### Locating a required minimum direct gap among crystals that contain aluminium

With PBEsol+D3(BJ) in GPAW, 10 crystals that contain aluminium are calculated one at a time until a minimum direct gap within 0.20 eV of 2.51 eV is found. Before these calculations, all structures were relaxed with PBEsol. Known mean atomic mass of the candidates:

| candidate | structure | mean atomic mass (u) |
|---|---|---|
| AlGa2As3 | P3m1 | 65 |
| AlHO2 | Pnma | 15 |
| Al2In2BAs5 | Cm | 67 |
| Al4GaSb5 | Imm2 | 79 |
| AlGa2P3 | I-4m2 | 43 |
| AlGa5P4N2 | Cm | 44 |
| Al3AsP2 | P3m1 | 36 |
| AlBN2 | P3m1 | 16 |
| Al2GaN3 | Immm | 28 |
| Al3Sb2P | P3m1 | 59 |

Among crystals that contain aluminium, earlier calculations indicate that a higher mean atomic mass usually goes with a smaller minimum direct gap, and the search is guided accordingly. Candidate 1: AlHO2. Result: 5.96 eV. Above target. Next: Al3Sb2P, higher mean atomic mass (59 u). Result: 0.32 eV. The last two results, taken on a straight line, point to a mean atomic mass of about 42 u. The next candidate is therefore AlGa2P3 (43 u), giving 1.73 eV. Estimate (straight line through the last two results): mean atomic mass about 34 u. Nearest remaining: Al3AsP2 (36 u). Result: 2.40 eV. This crystal is therefore the one sought, and no further candidates are examined.